**Determination of the biaxial strain in the (001) plane at which In6As4PN (Pmm2) attains a given strain normal to the plane**

The question to be answered is at which biaxial strain in the (001) plane the strain normal to the plane of In6As4PN (Pmm2) reaches -2.67 %, within 0.30 %. It is answered by calculations with PBE in CP2K. Calculations can be carried out at the following settings only: -2.4, -1.2, +1.2 and +2.4 %.

The search is begun at -1.2 %, where 1.33 % is found.

The next setting is fixed by the observation that a crystal that is stretched in a plane usually gets thinner across it. As the present value is too high, the run is made at +1.2 %. It gives -1.36 %.

The linear estimate from the last two runs is about +2.4 %. Since +2.4 % is the nearest available setting, it is chosen, and it gives -2.75 %.

The required value, -2.67 %, is reproduced within the tolerance, and the search is concluded.

In the table that follows, the runs are reproduced in the sequence in which they were carried out.

```
strain (%)	normal strain (%)
-1.2	1.33
1.2	-1.36
2.4	-2.75
```